# A hunt through crystals of space group P3m1 for a given effective hole mass

There are 13 crystals of space group P3m1 to choose from. We want one with an effective hole mass of 0.376 mₑ, give or take 0.010 mₑ. Each candidate is calculated in turn with GLLB-SC in GPAW 26.7.0. A separate method, PBEsol, was used earlier to relax the crystal structures.

Earlier calculations supply one number per candidate: its band gap. The table gives these numbers.

```
candidate   band gap (eV)
Ga3AsP2               2.1
Zn5PbTe5Se            0.8
B3SbAsP               0.8
ZnBeTeSe              2.3
CaAlSiH               1.1
Ca2Zn2SeS3            2.8
AlGa5N6               3.6
MgCd2S3               3.1
CaZn3S4               3.6
ScCuS2                2.1
Cd2HgS3               1.3
Al4Ga4AsP7            2.0
AlGa5P6               2.6
```

Among crystals of space group P3m1, a larger band gap mostly goes with a larger effective hole mass, according to earlier results. The search uses this to pick the next candidate.

The search begins with ScCuS2. The calculation gives 0.556 mₑ.

Too high. CaAlSiH has a smaller band gap, namely 1.1 eV, so it comes next. It gives 0.380 mₑ.

This crystal is the one that was sought, and the search stops.